The aim is to find the biaxial strain in the (001) plane at which the strain normal to the plane of Sc4InN5 (I4/m) reaches −0.55 %, within 0.10 %. Calculations with PET-OMat-S in UPET are used. Calculations are available only at -1.5, -0.75, +0.75 and +1.5 %.

We start at −0.75 % and obtain 0.51 %.

The current value is too high, and a crystal that is stretched in a plane usually gets thinner across it. The search therefore moves to +0.75 %, which yields −0.48 %.

With the target of −0.55 % met within tolerance, no further run is needed. The search took two runs.